We have 11 crystals of space group P3m1. We want one whose density is 9.20 g/cm³, give or take 0.20 g/cm³. Candidates are calculated one by one with PBE+D3(BJ) in VASP 6.6.1. The known values of mean atomic mass for the candidates are as follows.

| candidate | mean atomic mass (u) |
|---|---|
| Ta2NbWSe8 | 105.9 |
| MgSnN2 | 42.8 |
| Zn2NCl | 45.1 |
| Ga4Tl4Se5S3 | 99.2 |
| Pt4TeSe3S4 | 106.1 |
| TiPt3Te4Se4 | 121.6 |
| VWTe2Se2 | 108.0 |
| W3MoSeS7 | 79.2 |
| Hf2Pt2Se7S | 111.0 |
| TiSn3Se4S4 | 70.7 |
| PtAsBr | 116.6 |

In crystals of space group P3m1, mean atomic mass and density mostly move together. Those with a higher mean atomic mass tend to have a higher density. We choose with this in mind. Start with TiSn3Se4S4. The calculated density is 5.10 g/cm³. This is below the target. Next comes PtAsBr, whose mean atomic mass is higher: 116.6 u. It gives 8.82 g/cm³. The last two results, joined by a straight line, point to a mean atomic mass of roughly 121.3 u. Next: TiPt3Te4Se4 (121.6 u), result 9.04 g/cm³. The search ends here. This crystal is the one.